We want the uniaxial stress of GaP (zinc blende) to be 0.725 GPa, within 0.200 GPa, and vary the strain along [001] under uniaxial stress to get there. The calculations use PBEsol in the unnamed plane-wave code. Only the following settings can be run: -1.6, -0.8, +0.8 and +1.6 %.

At +1.6 % the result is 1.599 GPa. Current value: too high. Because more stretching needs more tensile stress, the search moves toward -0.8 %. Result: -0.770 GPa. From the last two results, a straight line meets the target at roughly +0.71 %. The run at +0.8 %, the closest available, gives 0.790 GPa. That is close enough to the target 0.725 GPa, and the search ends after three runs.